Among 12 crystals with the rock-salt structure, I wanted to find one with a Young's modulus of 124 GPa, allowing 9 GPa. Rather than calculating all of them, I computed the Young's modulus with PBE in GPAW 26.7.0 for one candidate after another. For each candidate I already have the volume per atom from previous calculations, which the following table lists.

| candidate | volume per atom (Å³) |
|---|---|
| ZrSi | 19.64 |
| CaO | 14.16 |
| SrO | 17.62 |
| LaBi | 36.94 |
| GaAs | 19.66 |
| YN | 14.68 |
| GeTe | 27.02 |
| BaO | 21.96 |
| KCl | 32.04 |
| TaAs | 18.30 |
| CrC | 8.65 |
| MgO | 9.62 |

In earlier results for crystals with the rock-salt structure, the volume per atom and the Young's modulus have mostly moved in opposite directions, a larger volume per atom going with a lower Young's modulus. I follow this trend in picking the next candidate. The first candidate is BaO, with a Young's modulus of 95 GPa. This is too low, so I turned to a crystal with a smaller volume per atom: ZrSi, whose volume per atom is 19.64 Å³. It gives 122 GPa. This is the crystal I was looking for, so the search ends here, after two runs.